Which share of Mo replaced by Ru gives Mo (bcc) a mean nearest-neighbour distance of 2.74 Å, within 0.01 Å? Runs with PBE in the unnamed plane-wave code settle it. Calculations can be done at 0, 25, 50, 75 and 100 % and at no other setting.

The first run, at 50 %, gives 2.69 Å. Too low. One point gives no direction, so the next run is at 100 %, with 2.64 Å. That step made things worse. At 0 %, on the opposite side, the result is 2.74 Å. This is within the tolerance of the target, so the search ends.